**Which share of Ga replaced by Al gives Ga2CdSe4 (I-4) the wanted mean nearest-neighbour distance**

The target is a mean nearest-neighbour distance of 2.4411 Å for Ga2CdSe4 (I-4), within 0.0006 Å, and the setting to find is the share of Ga replaced by Al. The runs used PBEsol in VASP 6.6.1. Runs are possible only at 0, 25, 50, 75 and 100 %.

Starting at 25 % gives 2.4485 Å. The value is too high. With only one run the direction is unknown, so I tried 75 %, which gives 2.4411 Å. This meets the target of 2.4411 Å within the tolerance, and the search stops after two runs.